Band gap across crystals that contain germanium: searching for a target value

Out of 12 crystals that contain germanium, the goal is one with a band gap of 0.282 eV, within 0.050 eV. Candidates are calculated one after another with LDA in Quantum ESPRESSO.

The formation energy of every candidate is available from previous calculations, listed below.

```
candidate      structure  formation energy (eV/atom)
CaZnBeGe2         P4/nmm                     -0.3839
Hf3GeSn4N8            Pm                     -0.7972
Si9Ge                R3m                      0.0067
Si4GeSn5            Imm2                      0.1125
CdGeP2             I-42d                     -0.0907
Zn2GeSe4           I-42m                     -0.4594
TiNiGe      half-Heusler                     -0.7759
Ge5SeS4           I4/mmm                     -0.3239
Ge3C                P3m1                      0.5776
HfGeO4                Pc                     -2.9726
Ge7C                P3m1                      0.3480
HfGe3Sn4N8            Pm                     -0.3941
```

For crystals that contain germanium, previous results suggest that the formation energy and the band gap tend to move in opposite directions. So a candidate with a higher formation energy is likely to have a smaller band gap. Starting with TiNiGe, the result is 0.687 eV. That is too high, so the next candidate should have a higher formation energy: Zn2GeSe4, with -0.4594 eV/atom. It gives 1.287 eV. The result for Zn2GeSe4 moved away from the target. The formation energy is a guide here, not the whole story. To bring the value down, the next candidate needs a higher formation energy. That is Ge7C, with 0.3480 eV/atom, which gives 0.000 eV. Fitting a straight line to the last two results gives a formation energy of about 0.1711 eV/atom. The remaining candidate closest to that is Si4GeSn5 (0.1125 eV/atom), and it comes out at 0.278 eV. So this crystal is the one, found after four runs.